Biaxial strain in the (001) plane needed for CsF (rock salt) to reach a target band gap

The objective was a band gap of 7.26 eV (tolerance 0.01 eV) for CsF (rock salt), adjusted through the biaxial strain in the (001) plane. Runs were done in GPAW 26.7.0 with HSE06@PBE. All calculations used structures previously relaxed at the PBEsol level. The available runs covered 0, +1, +2 and +3 %, and nothing in between or beyond.

Run one was done at +2 % and gave 7.35 eV. The first value was above the target. A probe at +1 % was made next and yielded 7.44 eV. A straight-line estimate through the last two results gave roughly +3.0 %. Rounded to the nearest available setting, +3 %, this yielded 7.25 eV. The result met the target of 7.26 eV within the tolerance, so no further runs were made.